**Tuning the volume per atom of Li3NbFe3O8 (R-3m) by strain along [0001] under uniaxial stress**

The question is which strain along [0001] under uniaxial stress gives Li3NbFe3O8 (R-3m) a volume per atom of 10.55 Å³, within 0.01 Å³. It was answered by calculations with PBE in VASP. Calculations are available only at the following settings: -1.5, -0.75, 0, +0.75 and +1.5 %.

At 0 %, the starting point, the result is 10.43 Å³. The value so far is too low. Since stretching a crystal usually gives it more volume, the next setting to try is +1.5 %, which gives 10.55 Å³. The search is finished: the result lies within the tolerance, reached in two runs.